TiAlGeN (P-6m2): adjusting biaxial strain in the (0001) plane to reach a chosen volume per atom

We determine the biaxial strain in the (0001) plane for which the volume per atom of TiAlGeN (P-6m2) equals 16.20 Å³ within 0.04 Å³, and we do so by running rev-vdW-DF2 calculations in VASP. The calculations are possible at -3, -2, -1 and 0 % and at no other setting.

We begin with a run at 0 %, which gives 16.45 Å³. So far the result is too high. We know that stretching a crystal usually gives it more volume. This points to -1 %, which yields 16.21 Å³. Since the value is within the tolerance, the search ends.